# The volume per atom of CdCu4HgSn2Te8 (Amm2) and the pressure that delivers it

Our target is a volume per atom of 26.79 Å³ for CdCu4HgSn2Te8 (Amm2), within 0.20 Å³, and the setting to vary is the pressure. Each run is an r2SCAN calculation in VASP 6.6.1. Any answer has to come from a short list, since runs are available at 0, 2, 4 and 8 GPa and nowhere in between.

The opening run is made at 0 GPa and returns 30.28 Å³.

Because pressure lowers the volume per atom, a value that is too high points towards 4 GPa. Running that setting yields 28.24 Å³.

Drawing a straight line through the two most recent results puts the target near 6.8 GPa. We run at 8 GPa, the closest setting on offer, and get 26.80 Å³.

The result is within the tolerance, so the search finishes after three runs.